# A search over the pressure for a target density of HfSi4GeO12 (C2)

Calculations with PBEsol in VASP are used to find a pressure for HfSi4GeO12 (C2). At that setting, the density should equal 4.36 g/cm³ within 0.06 g/cm³. Runs are possible at 0, 3, 6 and 9 GPa, and at no other setting.

A first calculation at 9 GPa yields 4.73 g/cm³. The current value is too high. We recall that pressure raises the density. This points to 6 GPa as the next setting, and the calculation gives 4.35 g/cm³.

That value falls within the tolerance, and the search stops here. If we interpolate between the runs, exactly 4.36 g/cm³ corresponds to about 6.08 GPa.